Among 14 crystals of space group Cm, we look for an effective hole mass of 0.66 mₑ, within 0.05 mₑ. Calculations with PBEsol in VASP test the candidates one after another.

We start from earlier calculations. They give the following band gap for the candidates.

```
candidate     band gap (eV)
Al3GaGeSb2Te          0.617
Y3AlGaN5              0.895
Sc4AlGa3N8            0.704
Zn3Cd3SeS5            1.242
Zn5Cd3S8              1.522
Ta2BiPS4O4            2.092
Ba3ZrAl2O8            2.683
Al7As3P4              1.306
LiLu4CuAg2S8          1.758
CsRb3Se6              0.680
Al7Ga2As6P3           1.286
Al4Ga3InN8            2.060
Al3Ga2As2P3           1.323
ZnCd3Se3S             0.576
```

A rule from earlier results applies to crystals of space group Cm. Those with a larger band gap mostly have a larger effective hole mass. So the band gap guides the choice.

Candidate one is ZnCd3Se3S. Its calculated effective hole mass is 0.20 mₑ. Below target, so the search turns to a larger band gap. Zn3Cd3SeS5 has 1.242 eV and gives 0.33 mₑ. That is too low. So a crystal with a larger band gap comes next: LiLu4CuAg2S8, whose band gap is 1.758 eV. It gives 0.57 mₑ. Next comes a linear estimate: a band gap of about 1.952 eV. That points to Al4Ga3InN8, whose band gap is 2.060 eV. It gives 0.77 mₑ. After four runs, no match has turned up. The guiding rule, together with these results, places the wanted band gap between 1.758 eV and 2.060 eV. No candidate left to try lies inside that window. Of all the crystals computed, LiLu4CuAg2S8 came nearest, with 0.57 mₑ.